Which of 13 crystals that contain aluminium has a band gap of 5.32 eV, within 0.20 eV? The band gap is calculated with PBEsol+D3(BJ) in SIESTA 5.4.2, one candidate at a time. Before these calculations, the structures were relaxed with PBE, which is not the method used here. The mean atomic mass is already known for each candidate and is listed below.

| candidate | structure | mean atomic mass (u) |
|---|---|---|
| Al3Ga3As2P4 | Pmm2 | 46.99 |
| Al3GaInAs5 | R3m | 64.01 |
| AlIn2Sb2As | Pm | 95.84 |
| LiAlO2 | R-3m | 16.48 |
| AlInHgO4 | R3m | 58.06 |
| AlGa2InO6 | R3 | 37.72 |
| Al3GaO6 | R3 | 24.67 |
| AlAs | zinc blende | 50.95 |
| Al2O3 | R-3 | 20.39 |
| Al3GaIn2N6 | P3m1 | 38.70 |
| AlInCdO4 | R3m | 45.46 |
| Al2GaInN4 | I-4 | 36.82 |
| Zn2Al3GaO8 | Cm | 29.24 |

Among crystals that contain aluminium, a higher mean atomic mass has in earlier results mostly gone with a smaller band gap. The search makes use of this. The calculation for Zn2Al3GaO8, the first candidate, gives a band gap of 2.23 eV. Since the result is too low, LiAlO2 is chosen next for its lower mean atomic mass of 16.48 u. The result is 6.01 eV. A linear estimate places the target at a mean atomic mass of about 18.81 u. Among the remaining candidates, Al2O3 is nearest with 20.39 u, and its result is 5.43 eV. The crystal therefore meets the requirement, and the search stops after three runs.